# Which of the films with (001) faces has the electron affinity I need

I looked for a crystal among 12 films with (001) faces with an electron affinity of 2.361 eV, give or take 0.100 eV. Each candidate was calculated in turn with PBEsol in GPAW.

Earlier calculations already give the mean nearest-neighbour distance for all candidates. Here they are:

| candidate | crystal structure | film | mean nearest-neighbour distance (Å) |
|---|---|---|---|
| Na3AlP2(001) | Ibam | 9.0 Å | 2.583 |
| Mg3Zn2O5(001) | Immm | 22.5 Å | 2.084 |
| GaAs(001) | Pa-3 | 6.9 Å | 2.437 |
| SnTe2(001) | Pa-3 | 7.5 Å | 2.799 |
| PbSe(001) | – | 9 Å, Pb at the surface | 2.955 |
| BaTiAg2Se4(001) | I222 | 4.2 Å | 2.546 |
| CsSrBr3(001) | Pnma | 16.2 Å | 3.083 |
| LuVO4(001) | I4_1/a | 8.2 Å | 1.805 |
| MgTa2O6(001) | P4_2/mnm | 4.6 Å | 1.870 |
| InS(001) | Pnnm | 3.9 Å | 2.520 |
| CaZnF4(001) | I4_1/a | 11.0 Å | 1.979 |
| BaCl2(001) | Pnma | 4.7 Å | 3.011 |

In earlier results for films with (001) faces, the electron affinity is mostly smaller when the mean nearest-neighbour distance is larger. This trend guides the choice.

First candidate: PbSe(001), with 3.788 eV. Too high. I moved to CsSrBr3(001), whose mean nearest-neighbour distance is larger at 3.083 Å, and got 2.357 eV. This crystal fits the target within the tolerance, and I stopped the search after two runs.